The pressure at which the lattice parameter a of ScGaO3 (R32) reaches 5.09 Å, within 0.01 Å, is determined from PBE calculations performed with the unnamed plane-wave code. The search was confined to the discrete settings 0, 4, 8 and 16 GPa.

The first run, at 4 GPa, gives 5.17 Å. 16 GPa was tried next, because the value so far was too high and pressure usually shortens the lattice parameters. It gave 5.09 Å. With this value, the target of 5.09 Å is reached within the tolerance after two runs, and the search was stopped.